The strain along [110] under uniaxial stress at which SiC (zinc blende) reaches a chosen mean nearest-neighbour distance

For SiC (zinc blende), the mean nearest-neighbour distance is to be brought to 1.8821 Å, within 0.0008 Å, by choosing the strain along [110] under uniaxial stress. Calculations with Tersoff in LAMMPS at different settings settle the question. Calculations are available only at -2.4, -1.6, -0.8 and 0 %, so the answer has to be chosen from among these settings.

The search opens with a run at 0 %, which gives 1.8876 Å. As the value we have is too high, we use the fact that stretching a crystal usually moves its atoms apart to decide where to go next. This points to −1.6 %, for which the calculation gives 1.8767 Å. A linear estimate based on the last two runs gives about −0.81 %. The nearest possible setting, −0.8 %, yields 1.8820 Å. Since this lies within the tolerance of the target value, we stop here, having made three runs in total.